**Which of the sheets that contain carbon has the required density of states near the Fermi level**

We look among 12 sheets that contain carbon for one with a density of states near the Fermi level of 0.191 states/eV per atom, to within 0.005 states/eV per atom. Each candidate is calculated separately with PBE+D3(BJ) in GPAW. The table below lists the mean nearest-neighbour distance of each candidate, taken from earlier calculations.

```json
[
  {"candidate": "LaYC2I2", "form": "single layer", "mean nearest-neighbour distance (Å)": 2.30},
  {"candidate": "BeSiTeC", "form": "2 layers", "mean nearest-neighbour distance (Å)": 2.02},
  {"candidate": "YCBr", "form": "2 layers", "mean nearest-neighbour distance (Å)": 2.17},
  {"candidate": "HgSiSeC", "form": "2 layers", "mean nearest-neighbour distance (Å)": 2.07},
  {"candidate": "YCI", "form": "2 layers", "mean nearest-neighbour distance (Å)": 2.24},
  {"candidate": "Y2C2IBr", "form": "single layer", "mean nearest-neighbour distance (Å)": 2.21},
  {"candidate": "WSeC", "form": "2 layers", "mean nearest-neighbour distance (Å)": 2.05},
  {"candidate": "WTeC", "form": "single layer", "mean nearest-neighbour distance (Å)": 2.32},
  {"candidate": "Nb2CS2", "form": "3 layers", "mean nearest-neighbour distance (Å)": 2.33},
  {"candidate": "As2TeC2", "form": "2 layers", "mean nearest-neighbour distance (Å)": 2.07},
  {"candidate": "ZnSiCS", "form": "2 layers", "mean nearest-neighbour distance (Å)": 1.96},
  {"candidate": "TaPC2", "form": "2 layers", "mean nearest-neighbour distance (Å)": 1.95}
]
```

For sheets that contain carbon, previous results indicate that the density of states near the Fermi level mostly rises with the mean nearest-neighbour distance: a larger mean nearest-neighbour distance tends to mean a higher density of states near the Fermi level. The choice of candidate follows this trend. Run 1: YCBr, giving 0.267 states/eV per atom. Since the value is too high, the next choice is BeSiTeC, whose mean nearest-neighbour distance of 2.02 Å is smaller. It yields 0.190 states/eV per atom. That result is within the tolerance, so this crystal is the one sought.